### Pressure needed for a chosen density in ZnTe (zinc blende)

Which pressure brings the density of ZnTe (zinc blende) to 6.24 g/cm³ within 0.03 g/cm³? Runs with LDA in GPAW answer this. Calculations exist for 0, 1.5, 3 and 4.5 GPa and for no other settings.

A first calculation at 3 GPa returns 6.29 g/cm³. So far the result is too high. We know that pressure raises the density. This points to 0 GPa, which gives 6.00 g/cm³.

Between 0 GPa and 3 GPa the value crosses the target. The next run, at 1.5 GPa, gives 6.15 g/cm³. We found no setting within the tolerance. The target of 6.24 g/cm³ lies between the values for 1.5 GPa and 3 GPa. Of these, 3 GPa is closer, at 6.29 g/cm³. Interpolating between the two gives roughly 2.5 GPa.